The aim here is to find the pressure at which the volume per atom of Al7NiPt2Ru4 (P4mm) comes to 12.86 Å³, within 0.03 Å³. Each step is an r2SCAN calculation run in VASP 6.6.1. Calculations are available only at 0, 4, 8 and 12 GPa, so the answer has to be one of these settings.

The first run, at 0 GPa, gives 13.33 Å³. The value so far is too high. Since pressure lowers the volume per atom, the next setting to try is 4 GPa, which gives 13.09 Å³. Fitting a straight line to the last two runs puts the target at about 7.8 GPa. We take 8 GPa, as close as we can get, and find 12.87 Å³. We have thus reached 12.86 Å³ within the tolerance, and the search finishes here.